Using LDA calculations in GPAW 26.7.0, one crystal at a time, we look among 11 crystals of space group I-42d that contain nitrogen for a band gap of 1.57 eV, within 0.10 eV.

The volume per atom of every candidate is already known from earlier calculations, and the values are collected in the following table.

| candidate | volume per atom (Å³) |
|---|---|
| CuAsN2 | 10.79 |
| YGaN2 | 12.81 |
| GaAlN2 | 10.88 |
| NaSbN2 | 14.74 |
| CuSbN2 | 12.67 |
| CuBiN2 | 13.92 |
| MgSiN2 | 10.41 |
| GaInN2 | 13.11 |
| NaPN2 | 10.56 |
| InAlN2 | 12.37 |
| CuPN2 | 9.27 |

For crystals of space group I-42d that contain nitrogen, earlier results indicate that volume per atom and band gap mostly run against each other. A larger volume per atom tends to mean a smaller value of band gap, and we let this steer the search.

First we calculate NaSbN2 and obtain a band gap of 1.43 eV. We are below the target and therefore move to a smaller volume per atom. For GaInN2, at 13.11 Å³, we find 0.57 eV. With GaInN2 the value moved the wrong way, which shows that the volume per atom is not the only thing that matters. We carry on. Since the result is too low, we choose InAlN2, whose volume per atom of 12.37 Å³ is smaller. The calculation gives 1.54 eV. This is the crystal we were looking for, and it took three runs to find it.